**Share of Ge replaced by Hf and the volume per atom of GeSnN2 (Ima2)**

Calculations with LDA in VASP were used to find at which share of Ge replaced by Hf the volume per atom of GeSnN2 (Ima2) came to 15.19 Å³, within 0.10 Å³. No runs were possible at settings other than 0, 25, 50, 75 and 100 %.

The starting point was 0 %, where the value came out as 13.46 Å³.

Because the first run had already used an extreme setting and its value was too low, the search could only move in one direction. The next run used 25 %, which gave 14.11 Å³.

A straight line through the last two runs reached the target at about 67 %. The nearest available setting was 75 %, which gave 15.48 Å³.

The runs at 25 % and 75 % bracketed the target. A run at 50 %, between the two, gave 14.77 Å³.

The search closed with no setting inside the tolerance. The results for 50 % and 75 %, two neighbouring settings, lay on either side of 15.19 Å³. Of these, 75 % was closer, giving 15.48 Å³. A linear estimate put the target at roughly 65 %.